## Screening crystals of three elements by minimum direct gap

We look for a crystal among 10 crystals of three elements with a minimum direct gap of 1.51 eV. A deviation of up to 0.10 eV is accepted. Each candidate is calculated separately with the unnamed plane-wave code at the r2SCAN+D3(BJ)-ATM level.

The table below gives the known mean atomic mass of each candidate.

| candidate | structure | mean atomic mass (u) |
|---|---|---|
| SiGeO4 | P-42_1m | 27.45 |
| WMoO4 | P-6m2 | 57.30 |
| W2SeS3 | C2/m | 90.47 |
| Ca4Bi2O | I4/mmm | 84.90 |
| SrCdO2 | P4/mmm | 58.01 |
| In5As4P | I-4 | 90.48 |
| LaScO3 | Pnma | 46.37 |
| ZnGa2O4 | spinel | 38.40 |
| KMgF3 | cubic perovskite | 24.08 |
| Sc4InN5 | I4/m | 36.47 |

In earlier results for crystals of three elements, candidates whose mean atomic mass is higher mostly have a minimum direct gap that is smaller. We rely on this when choosing. First up is ZnGa2O4, with a minimum direct gap of 3.46 eV. Above target. The next choice is WMoO4, with a higher mean atomic mass of 57.30 u. Its result is 1.48 eV. This crystal matches the target within the tolerance. The search is done.